### Finding the share of Zr replaced by Hf at which BaZr2SnO6 (Pmm2) reaches a set lattice parameter b

Problem: at which share of Zr replaced by Hf does the lattice parameter b of BaZr2SnO6 (Pmm2) reach 8.2858 Å, within 0.0030 Å? Calculations with PBEsol in VASP 6.6.1 answer this. Only the following settings are available: 0, 25, 50, 75 and 100 %.

A first calculation at 25 % yields 8.3071 Å.

Since the value is too high and a single run gives no direction, a second run follows at 75 %, with 8.2771 Å.

By a linear estimate from the last two runs, the target lies near 61 %. The closest setting available, 50 %, gives 8.2913 Å.

The target of 8.2858 Å lies between the results for 50 % and 75 %, which are neighbouring settings, but neither result is within the tolerance. The closest is 50 %, with 8.2913 Å. A straight line between the two results reaches the target at about 60 %.